We looked for the share of Al replaced by B at which AlN (wurtzite) has a mean nearest-neighbour distance of 1.6642 Å, to within 0.0200 Å, using PET-OMAD-S in UPET 0.3.1. Only the settings 0, 25, 50, 75 and 100 % were available for the runs.

We started at 75 %, which gave 1.5972 Å. The value fell short of the target. To find the direction, we added a run at 25 % and obtained 1.7308 Å. A linear estimate from the last two runs gave about 50 %. At 50 %, the nearest available setting, the result was 1.6610 Å. That result met the target of 1.6642 Å, and no further runs were made.

All runs described above are listed below in the order in which they were made.

```
share replaced (%)  mean nearest-neighbour distance (Å)
75                                               1.5972
25                                               1.7308
50                                               1.6610
```